Which of the films that contain lithium has the wanted surface energy

Here the target is a surface energy of 0.512 J/m², within 0.050 J/m². There are 8 films that contain lithium to choose from. We work through them one at a time with r2SCAN+rVV10 in the unnamed code.

From earlier calculations we have the mean nearest-neighbour distance of all candidates. The table lists them.

```
candidate,crystal structure,film,mean nearest-neighbour distance (Å)
LiGaCo2O4(010),C2/m,5.7 Å,1.88
LiTaO3(11-20),R3c,10.4 Å,1.89
LiNbO3(11-20),R3c,5.1 Å,1.85
Na3LiAgBr2Cl3(100),Imm2,7.9 Å,2.62
LiInSe2(010),Pna2_1,4.3 Å,2.48
LiNiSO(11-20),P3m1,6.0 Å,1.93
LiOsO3(11-20),R-3c,5.1 Å,1.86
Li3PS4(100),I-42m,8.3 Å,2.15
```

We use a rule from earlier results for films that contain lithium. A larger mean nearest-neighbour distance usually comes with a lower surface energy. This guides the choice.

The first candidate is Na3LiAgBr2Cl3(100). Its surface energy comes out at 0.423 J/m².

That is too low. So we pick a crystal with a smaller mean nearest-neighbour distance: LiInSe2(010), whose mean nearest-neighbour distance is 2.48 Å. It gives 0.484 J/m².

This crystal meets the target of 0.512 J/m². The search is complete.